It is to be determined at which pressure the elastic constant C11 of HfB2 (P6/mmm) is 648.73 GPa, with a tolerance of 3.00 GPa. PBEsol calculations in VASP are used for this. For this question, results can be obtained at 0, 2.5, 5 and 10 GPa only.

A first run was made at 0 GPa, giving 624.40 GPa. Since the first run, at an extreme setting, gave a value that was too low, the settings on one side only are left. The next run is made with 2.5 GPa, giving 641.11 GPa. Since the last step moved in the right direction but fell short, a run further on, at 5 GPa, was made and gave 657.56 GPa. No available setting meets the tolerance. The results for the neighbouring settings 2.5 GPa and 5 GPa enclose the target of 648.73 GPa, and the closer of the two is obtained with 2.5 GPa, at 641.11 GPa. Linear interpolation between them places the target at about 3.7 GPa.